For ZrOs2 (P6_3/mmc), the aim is a lattice parameter a of 5.224 Å within 0.001 Å, reached by varying the pressure. The runs use SevenNet-0 in SevenNet 0.13.0. Runs can be carried out at 0, 1.5, 3 and 4.5 GPa, and at no other setting.

The first run, at 0 GPa, gives 5.234 Å.

It is known that pressure usually shortens the lattice parameters. As the result so far is too high, the search moves to 1.5 GPa, where the value is 5.224 Å. This value lies within the tolerance of the target, so the search stops here.